### Matching a chosen formation energy within crystals that contain cadmium

The question is which of 9 crystals that contain cadmium has a formation energy of -1.593 eV/atom, to within 0.060 eV/atom. The formation energy is calculated for one candidate at a time with PBE in VASP 6.6.1. From earlier work, the mean nearest-neighbour distance of each candidate is as follows.

```
candidate,structure,mean nearest-neighbour distance (Å)
Mg2Cd2HgS5,P3m1,2.5167
Zn5CdO6,P31m,2.0164
Mn2CdTe3,P-3m1,2.9220
ZnAl3GaCdO8,P-1,1.8922
MgZn4CdO6,Cm,2.0136
LiMgCdPd,F-43m,2.8213
Mg4Cd2P2ICl5,I4/mmm,2.6053
MgCd3O4,Pm-3m,2.3461
Cd2Fe6CN,P4/mmm,2.1106
```

As a guide: in earlier results for crystals that contain cadmium, a larger mean nearest-neighbour distance usually came with a higher formation energy. First up is Zn5CdO6, which gives -1.359 eV/atom. As the result is above the target, the next candidate should have a smaller mean nearest-neighbour distance. ZnAl3GaCdO8, at 1.8922 Å, comes out at -2.164 eV/atom. Linear estimate from the last two results: a mean nearest-neighbour distance of about 1.9803 Å. The closest remaining candidate is MgZn4CdO6, at 2.0136 Å, which gives -1.557 eV/atom. This is the crystal we were looking for, so the search stops here.